**Determination of the biaxial strain in the (0001) plane yielding a specified mean nearest-neighbour distance for Al2AsP (R3m)**

The question is at which biaxial strain in the (0001) plane the mean nearest-neighbour distance of Al2AsP (R3m) comes to 2.3955 Å, within 0.0009 Å. It was answered by calculations with rSCAN using VASP 6.6.1. Results can be obtained at -1, -0.5, 0, +0.5 and +1 %, and at no other settings.

A first run was made at 0 % and gave 2.3909 Å. The result up to this point was too low. This, together with the fact that stretching a crystal usually moves its atoms apart, led to +0.5 % being calculated next, and 2.3950 Å was obtained. The value agrees with the target of 2.3955 Å within the tolerance, and the search was therefore stopped after two runs.